**Finding a crystal with a given band gap among crystals of space group R3m**

Among 16 crystals of space group R3m, the one with a band gap of 3.09 eV is to be found, to within 0.20 eV. The candidates are calculated one at a time in VASP 6.6.1 with r2SCAN+rVV10. The structures were not relaxed in these calculations. They had already been relaxed with PBEsol. The following table lists the mean atomic mass of each candidate, which is already known.

```json
[
  {"candidate": "Ca3AsPO8", "mean atomic mass (u)": 27.2},
  {"candidate": "Ga2CdO4", "mean atomic mass (u)": 45.1},
  {"candidate": "ZnBeS2", "mean atomic mass (u)": 34.6},
  {"candidate": "Li2IBr", "mean atomic mass (u)": 55.2},
  {"candidate": "Sn4TeSeS6", "mean atomic mass (u)": 72.8},
  {"candidate": "Ag2IBr", "mean atomic mass (u)": 105.6},
  {"candidate": "Zr2Nb2RuN5", "mean atomic mass (u)": 53.9},
  {"candidate": "Y2Sc2InN5", "mean atomic mass (u)": 45.3},
  {"candidate": "K3Li3AsP", "mean atomic mass (u)": 30.5},
  {"candidate": "Al4As3P", "mean atomic mass (u)": 45.5},
  {"candidate": "TiCdSb2", "mean atomic mass (u)": 100.9},
  {"candidate": "HfSi2N4", "mean atomic mass (u)": 41.5},
  {"candidate": "InGaZnO4", "mean atomic mass (u)": 44.8},
  {"candidate": "GaInAsP", "mean atomic mass (u)": 72.6},
  {"candidate": "Si3Ge4Pb2C", "mean atomic mass (u)": 80.1},
  {"candidate": "AlGaSbAs", "mean atomic mass (u)": 73.3}
]
```

From earlier results it is known that, for crystals of space group R3m, the band gap is mostly smaller when the mean atomic mass is higher. This rule, which is limited to crystals of space group R3m, is followed here. The first candidate is Y2Sc2InN5, for which a band gap of 0.95 eV is obtained. This result is too low, so a crystal with a lower mean atomic mass is chosen next: Ca3AsPO8, whose mean atomic mass is 27.2 u. It gives 5.11 eV. A linear estimate from the last two results gives a mean atomic mass of about 36.0 u for the target. Among those left, ZnBeS2 is nearest with 34.6 u. It gives 3.18 eV. A value of 3.18 eV is found for ZnBeS2, which is close enough to 3.09 eV. The search ends here, after three runs.